Among 15 films that contain oxygen, we search for one whose ionisation energy equals 6.7 eV to within 0.1 eV. Each candidate is calculated in turn with PBE0@PBE in GPAW 26.7.0. The structures used here had previously been relaxed with PBE. The band gap of every candidate is already known from earlier calculations and is collected below.

| candidate | crystal structure | film | band gap (eV) |
|---|---|---|---|
| BaHgO2(11-20) | R-3m | 6.3 Å | 4.1 |
| ZrGeO4(001) | I4_1/a | 5.3 Å | 6.1 |
| YAlO3(11-20) | R-3c | 10.6 Å | 6.4 |
| ZrHfO4(001) | P2_1/c | 10.8 Å | 6.1 |
| AlGaO3(11-20) | R-3 | 9.9 Å | 4.7 |
| Mg2CdO3(010) | Immm | 9.0 Å | 3.9 |
| ZnSnO3(10-11) | R-3 | 8.9 Å | 3.5 |
| MgZnO2(11-20) | R-3m | 6.1 Å | 3.5 |
| YNbO4(001) | P2/c | 5.3 Å | 6.7 |
| AlPO4(100) | I-4 | 7.6 Å | 6.3 |
| TaNO(001) | P2_1/c | 7.7 Å | 3.9 |
| CaPbO2(100) | Pmma | 4.9 Å | 3.8 |
| Al2O3(0001) | R-3c | 6.6 Å | 7.3 |
| HfO2(100) | Pca2_1 | 7.9 Å | 6.6 |
| TaNbO5(010) | Cm | 3.9 Å | 5.4 |

For films that contain oxygen, earlier results indicate that the ionisation energy is mostly higher where the band gap is larger. This relation helps in choosing which candidate to try.

Starting with YAlO3(11-20), we obtain an ionisation energy of 8.1 eV. Since the value is too high, we move to a crystal with a smaller band gap, namely TaNbO5(010) at 5.4 eV. Its result is 8.3 eV. Against the guiding tendency, TaNbO5(010) ends up further from the target, a reminder that the band gap is not all that counts. We carry on. Being above the target, this result leads us to Mg2CdO3(010), which has a smaller band gap of 3.9 eV. The calculation returns 6.6 eV. The search thus ends with this crystal, which matches the target of 6.7 eV within the tolerance. In total it took three runs.